Searching among crystals of four elements for a given effective electron mass

Which of 12 crystals of four elements has an effective electron mass of 2.3 mₑ, within 0.1 mₑ? The effective electron mass is calculated with PBEsol in ABINIT, one candidate at a time. Known values of band gap from earlier calculations:

| candidate | structure | band gap (eV) |
|---|---|---|
| Al2Ga2InN5 | R3m | 1.0 |
| Li2CdSiO4 | C2/m | 2.3 |
| Mg2GeSnO6 | R3 | 2.6 |
| AlIn2B3N6 | P31m | 2.0 |
| TiSnSe4O12 | P-1 | 2.7 |
| K2TaNbO6 | Amm2 | 2.0 |
| Cs3BiSbBr9 | P3m1 | 2.1 |
| Al5SbAs2P2 | Imm2 | 0.9 |
| Lu2InSbO6 | R3 | 2.2 |
| CsRbZrF6 | P3m1 | 7.0 |
| Li2SbPO6 | R-3 | 2.3 |
| Sr3ZrTi2O9 | P-3m1 | 2.2 |

Among crystals of four elements, a larger band gap mostly goes with a larger effective electron mass, according to earlier results. The search uses this.

The first result, for AlIn2B3N6, is 0.3 mₑ. Too low. Moving to a larger band gap, the next candidate is CsRbZrF6 (7.0 eV), which yields 3.3 mₑ. This is above the target. A candidate with a smaller band gap should help, and TiSnSe4O12 has one, at 2.7 eV. Its result is 2.3 mₑ. This crystal is the one looked for, found after three runs.